### Finding the share of Cl replaced by F that gives RbCl (rock salt) a chosen mean nearest-neighbour distance

The question was at which share of Cl replaced by F the mean nearest-neighbour distance of RbCl (rock salt) reached 3.1293 Å, within 0.0200 Å. We answered it with PBEsol+D3 calculations in SIESTA. The answer had to come from runs at 0, 25, 50, 75 and 100 %. Those were the only settings allowed.

The first run was at 100 %. It gave 2.7813 Å. The first run had used the setting at one end of the range. Its result was too low. Only settings on one side were left. The next was 50 %. It gave 3.0863 Å. The last step went the right way but not far enough. The next run was at 25 %. It gave 3.1861 Å. The target of 3.1293 Å fell between the results for 25 % and 50 %. These were neighbours among the settings. Neither came within the tolerance. The search found no setting. The nearest result was 3.0863 Å, for 50 %. A linear estimate put the target at about 39 %.